**Which of the crystals that contain tin has the volume per atom we are after?**

This example shows how to search 12 crystals that contain tin for a volume per atom of 26.39 Å³, to within 0.70 Å³, by calculating the volume per atom of one candidate at a time with PET-MAD-S 1.6 in UPET.

The table below lists the mean atomic mass of each candidate, which is already known.

| candidate | mean atomic mass (u) |
|---|---|
| YAgSn (P6_3mc) | 105.2 |
| Cs4Sn3PbI12 (I4/m) | 130.9 |
| GeSn (NiAs type) | 95.7 |
| GeSnTeSe (R3m) | 99.5 |
| Mg2SnO4 (spinel) | 33.0 |
| Mo2Sn2N5F5 (Pm) | 42.5 |
| SiSnC (Cm) | 52.9 |
| Si8GeSnC10 (P1) | 26.8 |
| Sn2Pb3SeS4 (R3m) | 106.6 |
| LiCu3Sn2 (P-3m1) | 72.5 |
| Ni2Pd7Sn2Sb (P-3m1) | 101.8 |
| TiZn2SnO6 (R3) | 39.3 |

Among crystals that contain tin, a higher mean atomic mass has mostly gone with a larger volume per atom in earlier results, and this helps us decide what to try next.

The first candidate is Mg2SnO4. Its volume per atom comes out as 11.25 Å³.

That is too low, so we pick a crystal with a higher mean atomic mass: GeSn, whose mean atomic mass is 95.7 u. It gives 24.54 Å³.

If we draw a straight line through the last two results, the target falls at a mean atomic mass of roughly 104.4 u. The closest remaining candidate is YAgSn (105.2 u), which gives 23.73 Å³.

Against the rule of thumb, YAgSn takes us further from the target. This shows that mean atomic mass is not the only thing that matters, but we continue. Since the value is too low, we look for a higher mean atomic mass. Sn2Pb3SeS4 has 106.6 u, and its result is 26.52 Å³.

This lies within the tolerance, so we have found our crystal after four runs.